To determine the pressure at which Zn5Cd3 (Pmm2) attains a lattice parameter c of 5.0613 Å, within 0.0200 Å, a series of PBEsol calculations was carried out in GPAW. Only the settings 0, 3, 6, 9 and 12 GPa can be examined, as the runs are restricted to these values.

Starting at 0 GPa, the calculation gives 5.1344 Å. Because pressure usually shortens the lattice parameters, a result that is too high points to the side of the range where 6 GPa lies, and the run at that setting gave 4.9496 Å. Drawing a straight line through the last two points suggests a setting of about 2.4 GPa. The calculation at 3 GPa, the nearest possible value, gives 5.0126 Å. The neighbouring settings 0 GPa and 3 GPa enclose the target of 5.0613 Å, yet both results miss it by more than the tolerance. The best available choice is therefore 3 GPa, which gives 5.0126 Å. A straight line between the two results meets the target near 1.8 GPa.